The task: find the biaxial strain in the (0001) plane at which the maximum zone-centre phonon frequency without LO shift of LiCoO2 (R-3m) comes to 545.06 cm⁻¹, within 1.00 cm⁻¹. The runs use PBE in the unnamed code. Only a limited set of settings is available. It consists of 0, +1, +2 and +3 %.

Run one is at 0 %. It yields 568.58 cm⁻¹. The first run used the setting at one end of the range. Its result was too high. Only settings on one side remain, so +2 % comes next. It gives 552.93 cm⁻¹. The linear estimate from the last two runs is +3.0 %. Nearest to that is +3 %, which gives 544.88 cm⁻¹. Close enough. The target of 545.06 cm⁻¹ is reached, and the search ends after three runs.